Among 15 crystals of space group F-43m, I searched for one with a mean nearest-neighbour distance of 2.1088 Å, to within 0.0400 Å, calculating candidates one by one with SevenNet-l3i5 in SevenNet.

Each candidate is listed with its mean atomic mass, known beforehand.

| candidate | mean atomic mass (u) |
|---|---|
| NbMnTlCo | 102.79 |
| Na2AlIn | 46.95 |
| NbMnInCo | 80.40 |
| Sc4ZnCdO8 | 34.69 |
| Li2GaIr | 68.96 |
| GaNiCuPt | 96.76 |
| ZrNi4Ag | 72.31 |
| CaAlPbBiO6 | 57.92 |
| MgZnAgSn | 79.07 |
| SrCaZrHfO6 | 49.34 |
| MgZrGaRu | 71.58 |
| NbMnGaCo | 69.12 |
| MnCoNiSi | 50.16 |
| BaSeO4 | 46.72 |
| YCu4Au | 90.01 |

I rely on a trend seen in earlier results for crystals of space group F-43m: those with a higher mean atomic mass mostly have a larger mean nearest-neighbour distance.

1. Starting with MgZrGaRu, I obtain a mean nearest-neighbour distance of 2.8231 Å.
2. Too high, so I move to a lower mean atomic mass and pick Sc4ZnCdO8 (34.69 u). The result is 2.1014 Å.

I stopped here, since this crystal fits the target of 2.1088 Å.